Setting the work function of TaNbN2 (Imm2) through the thickness of a film with (100) faces

The question is at which thickness of a film with (100) faces the work function of TaNbN2 (Imm2) reaches 4.14 eV, within 0.01 eV. I answer it with r2SCAN calculations in VASP 6.6.1. The structures come from an earlier relaxation with PBE, not with the method used here. Keep in mind that the setup allows 4.4, 5.9, 7.4 and 8.9 Å and nothing else.

Starting at 7.4 Å, I get a value of 4.37 eV. Too high so far, and one point does not show which way to move. A second run at 5.9 Å gives 4.32 eV.

That is the right direction, but not yet far enough. At 4.4 Å, further on, I get 4.14 eV. That result is close enough to 4.14 eV, and the search ends after three runs.